Search among crystals that contain copper for a set volume per atom

Using GPAW 26.7.0 with LDA, candidates among 8 crystals that contain copper are calculated one by one until one has a volume per atom of 13.5 Å³, within 0.3 Å³.

For each candidate the table gives the mean atomic mass, which is known beforehand.

| candidate | structure | mean atomic mass (u) |
|---|---|---|
| GaCuO2 | P6_3/mmc | 41.3 |
| AlCuIr | half-Heusler | 94.2 |
| AlNiCu | half-Heusler | 49.7 |
| Cu2AgAuSn2 | I4mm | 111.6 |
| CuSe2 | Pnnm | 73.8 |
| Cu2ZnSnSe4 | I-42m | 78.4 |
| AlCuO2 | R-3m | 30.6 |
| RbCuF3 | cubic perovskite | 41.2 |

Choice of candidate uses a trend from earlier results: among crystals that contain copper, those with a higher mean atomic mass mostly have a larger volume per atom.

Beginning with AlCuO2 gives 9.7 Å³.

The result is below target. Next comes AlNiCu, whose mean atomic mass is higher at 49.7 u, and it gives 13.4 Å³.

This crystal fits the target, and the search ends after two runs.